This memo tracks a search: for Ag (hcp), what biaxial strain in the (11-20) plane brings the volume per atom to 18.33 Å³ within 0.03 Å³? Each run uses rVV10 in VASP 6.6.1. For this study, runs are limited to -1.5, -0.75, 0, +0.75 and +1.5 %, with nothing in between.

The first run, at 0 %, gives 18.20 Å³. So far the result is too low. We know that stretching a crystal usually gives it more volume, so that points to +0.75 % as the next setting. It gives 18.34 Å³. That result is within the tolerance, which wraps up the search after two runs. Interpolated between runs, the setting for exactly 18.33 Å³ comes to about +0.696 %.